**Maximum zone-centre phonon frequency without LO shift across crystals of space group I422**

Among 10 crystals of space group I422, I searched for one with a maximum zone-centre phonon frequency without LO shift of 286.03 cm⁻¹, within 6.00 cm⁻¹. The calculations used PBEsol in the unnamed plane-wave code, one candidate per run.

I looked up the volume per atom for each candidate in earlier calculations. The table below lists them.

```
candidate  volume per atom (Å³)
In4CuAg                    20.4
Al4CuRu                    15.1
SrCaO4                     12.4
Al4CuIr                    15.0
ZnAl4Ni                    14.6
CuPt4Ir                    15.0
Ga4CuIr                    15.2
KNaGa2Te4                  29.3
KNaAl2Te4                  29.6
Al4CuRh                    14.9
```

For crystals of space group I422, earlier results link the two properties in opposite directions. Those with a larger volume per atom mostly have a lower maximum zone-centre phonon frequency without LO shift. I picked candidates on that basis.

The search began with ZnAl4Ni. That gives 334.89 cm⁻¹. Too high, so I picked Al4CuRu, whose volume per atom is larger at 15.1 Å³. Its result is 367.09 cm⁻¹. With Al4CuRu, the rule of thumb failed. Other factors besides volume per atom matter here. Since the result is too high, a candidate with a larger volume per atom was selected, namely Ga4CuIr (15.2 Å³), which gives 285.68 cm⁻¹. This is the one. The search among the crystals stops here.